At what biaxial strain in the (001) plane does the net spin moment per atom of MnFe2Co (P2/m) reach 2.077 μB, to within 0.008 μB? Calculations with PBE in SIESTA 5.4.2 answer the question. The choice is limited, as the calculations can be carried out only at -2, -1, 0, +1 and +2 %.

The first run, at 0 %, gives 2.093 μB. That is too high, and a single run does not show which way to go, so a second is made at +2 %. It gives 2.167 μB. The last step went the wrong way, so the next run is at −1 %, on the other side. It gives 2.051 μB. No available setting hits the target. The neighbouring settings −1 % and 0 % bracket 2.077 μB, yet both miss it by more than the tolerance allows. The nearest result comes from 0 %, with 2.093 μB. Interpolating linearly between them puts the target at roughly −0.4 %.